Among 10 crystals that contain silver, we search for one with a bulk modulus of 21.2 GPa within 5.0 GPa, calculating each candidate separately with PBEsol in CP2K 2026.2. Earlier calculations give the following values of mean nearest-neighbour distance for the candidates.

| candidate | structure | mean nearest-neighbour distance (Å) |
|---|---|---|
| ZrCu2Ag | Heusler | 2.71 |
| LiTa2AgO6 | R3 | 1.99 |
| YAgS2 | R-3m | 2.73 |
| AgSn2 | fluorite | 2.93 |
| Rb3AgCl4 | Pm-3m | 3.16 |
| K4Ag2BiAs | Amm2 | 3.04 |
| AlAg | P4/mmm | 2.81 |
| AlCd2AgSe4 | I-42m | 2.51 |
| ZnAg | CsCl type | 2.70 |
| AgPb3 | Cu3Au type | 3.40 |

Among crystals that contain silver, earlier results show that the bulk modulus is mostly lower where the mean nearest-neighbour distance is larger. This rule guides the search.

The first candidate is AgSn2, whose bulk modulus comes out as 61.1 GPa.

To bring the result down, the search picks a crystal with a larger mean nearest-neighbour distance: Rb3AgCl4 (3.16 Å). It gives 20.9 GPa.

That result matches the target of 21.2 GPa, and the search stops after two runs.